A wanted surface energy among films that contain aluminium

We look for a surface energy of 1.537 J/m², within 0.020 J/m², among 10 films that contain aluminium. Each candidate is calculated in turn with EAM in LAMMPS. For each candidate, the mean nearest-neighbour distance is already available from earlier work. The table lists them.

```
candidate       crystal structure    film  mean nearest-neighbour distance (Å)
AlNiCu2(11-20)               P3m1   6.7 Å                                2.519
TiAl(100)                  P4/nmm   5.6 Å                                2.776
TiAl2Cu(100)                 Imm2   6.8 Å                                2.706
Ti2AlCu(001)               P2_1/m  15.0 Å                                2.657
AlFe2Co3(110)              P4/mmm   4.0 Å                                2.436
AlCu(001)                    C2/m  13.0 Å                                2.558
Al3Cu(010)                   C2/m   8.4 Å                                2.683
Al7Ni(11-20)                P-6m2   7.1 Å                                2.663
ZrAl3(100)                 I4/mmm   7.9 Å                                2.881
AlCu3(001)                   Pmmn   9.1 Å                                2.507
```

Among films that contain aluminium, a larger mean nearest-neighbour distance has mostly gone with a lower surface energy in earlier results. The search uses this to pick candidates.

1. The search begins with TiAl2Cu(100), whose surface energy is 1.360 J/m².
2. Below the target. Next is AlCu(001), with a mean nearest-neighbour distance of 2.558 Å, which is smaller. The calculation gives 1.523 J/m².

This crystal is the one that was looked for, so the search stops here.